# Surface energy of NiH (rock salt) as a function of thickness of a film with (001) faces

This section searches for the thickness of a film with (001) faces that gives NiH (rock salt) a surface energy of 2.565 J/m², with a tolerance of 0.005 J/m². All runs use MACE-MPA-0, as implemented in MACE 0.3.16. Calculations are available only at 5.5, 7.3, 9.2 and 11 Å.

The search begins at 5.5 Å, with a result of 2.369 J/m². Settings on only one side remain after the first run, at an extreme setting, returned a value that is too low. Running 9.2 Å next gives 2.549 J/m². The value moved toward the target without reaching it. A run further on, at 11 Å, gives 2.562 J/m². This meets the target of 2.565 J/m² within the tolerance, and no further runs are needed.